The target is a volume per atom of 15.90 Å³ for ReW3 (Immm), with a tolerance of 0.01 Å³. Runs with PET-OMat-S in UPET are made at different values of the strain along [010] under uniaxial stress until it is met. Calculations are available only at -1.6, -0.8, 0, +0.8 and +1.6 %.

The initial run is made at +0.8 % and gives 15.95 Å³.

So far the value is too high. The relevant fact is that stretching a crystal usually gives it more volume. Accordingly, 0 % is tried next. Its result is 15.90 Å³. This result is within the tolerance. No further run is needed.